The task here is to find the biaxial strain in the (001) plane at which Cs2PdI6 (I4/mmm) has a density of 5.430 g/cm³, allowing 0.009 g/cm³ either way. The calculations use PBEsol in VASP 6.6.1. The settings at which I am able to carry out runs are -1, -0.5, 0, +0.5 and +1 %.

I begin at 0 %, which gives 5.341 g/cm³. My result is too low at this point. Since stretching a crystal usually lowers its density, the next setting should be −0.5 %. It gives 5.388 g/cm³.

From the last two runs, a straight line suggests about −0.95 %. I take −1 %, the nearest available setting, which gives 5.436 g/cm³. The result is close enough to the target, so I end the search after three runs.